For Cd5Te3Se2 (R3m), we want to find the shear strain between [1-100] and [11-20] at which the minimum direct gap comes to 0.608 eV, within 0.005 eV. We answer this with calculations using r2SCAN in VASP. Before these calculations, the crystal structures had been relaxed with PBE. To answer this, we work with a short list of settings: 0, +1.12, +2.25 and +3.38 %. No other settings can be used for the runs.

To start, we run the calculation at +1.12 %. It gives 0.598 eV. We are too low so far. A single run does not show which way to go, so a second run at 0 % is needed. It gives 0.624 eV. The search ends without a matching setting. The target of 0.608 eV lies between the results for 0 % and +1.12 %, which are neighbouring settings, but neither result is within the tolerance. The closer of the two is +1.12 %, with 0.598 eV. A straight line between the two results would reach the target at about +0.7 %.